Crystals that contain gallium: matching a target density

Which of 11 crystals that contain gallium has a density of 5.858 g/cm³, within 0.300 g/cm³? Each candidate is calculated in turn. The calculations use PBE in GPAW 26.7.0. Each candidate's mean atomic mass is given in the following table.

```
candidate          mean atomic mass (u)
BaSrAl4Ga4 (C2/m)                    61
GaGeBiTe4 (P2)                      123
AlGa2InSbAs3 (Cm)                    78
GaP (wurtzite)                       50
AlGaInSb3 (P-4m2)                    96
MnGaPtOs (F-43m)                    127
LuGaSn (Imma)                       121
Ga2SbAs (Pmn2_1)                     84
Ta3V3GaGe (R3)                      105
CrGa4 (Immm)                         66
Ga3In (P6_3/mmc)                     81
```

Earlier results for crystals that contain gallium show a trend. Those with a higher mean atomic mass mostly have a higher density. This guides the choice. The rule applies only to crystals that contain gallium. First candidate: BaSrAl4Ga4. The calculation gives 4.537 g/cm³. The result is too low. Next comes CrGa4, with a higher mean atomic mass of 66 u. Its value is 5.868 g/cm³. That is the crystal looked for. No further candidates are needed.